Screening phosphorus vacancies for a target defect formation energy

Using UPET with PET-OMAD-S, we screen 14 phosphorus vacancies one by one for a defect formation energy of 3.182 eV within 0.080 eV. The maximum shift of a host atom of each candidate is known from earlier calculations, as listed below.

```json
[
  {"candidate": "In2AsP", "crystal structure": "P-4m2", "defect": "P vacancy, cell of 31 atoms", "max. shift of a host atom (Å)": 0.25},
  {"candidate": "GaIn3Sb3P", "crystal structure": "Amm2", "defect": "P vacancy, cell of 31 atoms", "max. shift of a host atom (Å)": 0.53},
  {"candidate": "WP", "crystal structure": "Pnma", "defect": "P vacancy, cell of 31 atoms", "max. shift of a host atom (Å)": 0.08},
  {"candidate": "Al3In3Sb4P2", "crystal structure": "P3m1", "defect": "P vacancy (site 2 of 2), cell of 35 atoms", "max. shift of a host atom (Å)": 0.72},
  {"candidate": "TiP", "crystal structure": "rock salt", "defect": "P vacancy, cell of 31 atoms", "max. shift of a host atom (Å)": 0.10},
  {"candidate": "Ta2Nb3P5", "crystal structure": "P-6m2", "defect": "P vacancy (site 2 of 3), cell of 29 atoms", "max. shift of a host atom (Å)": 0.03},
  {"candidate": "LaRu2P2", "crystal structure": "I4/mmm", "defect": "P vacancy, cell of 24 atoms", "max. shift of a host atom (Å)": 0.05},
  {"candidate": "Au2PbP2", "crystal structure": "Cmcm", "defect": "P vacancy, cell of 29 atoms", "max. shift of a host atom (Å)": 1.65},
  {"candidate": "Al2In2As3P", "crystal structure": "Fmm2", "defect": "P vacancy, cell of 39 atoms", "max. shift of a host atom (Å)": 0.51},
  {"candidate": "AlGaSbP", "crystal structure": "R3m", "defect": "P vacancy, cell of 27 atoms", "max. shift of a host atom (Å)": 2.11},
  {"candidate": "Mg2Ni3P", "crystal structure": "R-3m", "defect": "P vacancy, cell of 23 atoms", "max. shift of a host atom (Å)": 0.09},
  {"candidate": "In4P3N", "crystal structure": "P-43m", "defect": "P vacancy, cell of 31 atoms", "max. shift of a host atom (Å)": 0.28},
  {"candidate": "GaIn3P4", "crystal structure": "Amm2", "defect": "P vacancy (next to 1 Ga and 3 In), cell of 31 atoms", "max. shift of a host atom (Å)": 0.55},
  {"candidate": "GaIn2AsP2", "crystal structure": "P3m1", "defect": "P vacancy (next to 3 Ga and 1 In), cell of 23 atoms", "max. shift of a host atom (Å)": 0.90}
]
```

Earlier results for phosphorus vacancies show that a larger maximum shift of a host atom mostly goes with a lower defect formation energy, which guides the choice.

First, the P vacancy in Al3In3Sb4P2 is calculated: 2.409 eV. Too low. A smaller maximum shift of a host atom is needed, so the P vacancy in WP (maximum shift of a host atom 0.08 Å) is calculated, giving 3.340 eV. A straight line through the last two results puts the target at a maximum shift of a host atom of about 0.19 Å. Of the remaining candidates, the P vacancy in In2AsP (0.25 Å) comes nearest and gives 2.236 eV. A linear estimate places the target near a maximum shift of a host atom of 0.10 Å. The closest remaining candidate, the P vacancy in TiP at 0.10 Å, yields 2.566 eV. The value is too low. The P vacancy in Mg2Ni3P, with a smaller maximum shift of a host atom (0.09 Å), gives 3.133 eV. This crystal meets the target of 3.182 eV, ending the search after five runs.